# Screening crystals that contain magnesium by elastic constant C13

The search is for a crystal among 11 crystals that contain magnesium whose elastic constant C13 is 92.12 GPa, within 3.00 GPa. Candidates are calculated one at a time with MACE-MPA-0 in MACE 0.3.16. From earlier calculations, the volumes per atom of the candidates are as follows.

| candidate | structure | volume per atom (Å³) |
|---|---|---|
| Mg4ZnSe5 | I4/m | 20.5 |
| Mg2Mn4SeS5 | P3m1 | 23.5 |
| Mg3ZnGe2O8 | R-3m | 10.6 |
| MgAl3GaCdO8 | R3m | 10.6 |
| Ca2Li2Mg2O5 | P-3m1 | 11.0 |
| Mg3PbS4 | R3m | 26.0 |
| Mg3GaAu3Sb | R3m | 20.9 |
| LaMgSi | I4_1md | 25.4 |
| MgZnGe2Sb4 | I-4 | 30.8 |
| MgGeN2 | R3m | 12.5 |
| MgSnN2 | I-42d | 14.4 |

Previous results for crystals that contain magnesium show volume per atom and elastic constant C13 mostly moving in opposite directions, those with a larger volume per atom having a lower elastic constant C13. This guides the selection.

The first candidate is Mg3GaAu3Sb, whose elastic constant C13 comes out as 30.08 GPa. This is too low, so a crystal with a smaller volume per atom comes next: Mg3ZnGe2O8, with a volume per atom of 10.6 Å³. It gives 91.98 GPa. The value matches 92.12 GPa within the tolerance, so this is the crystal sought.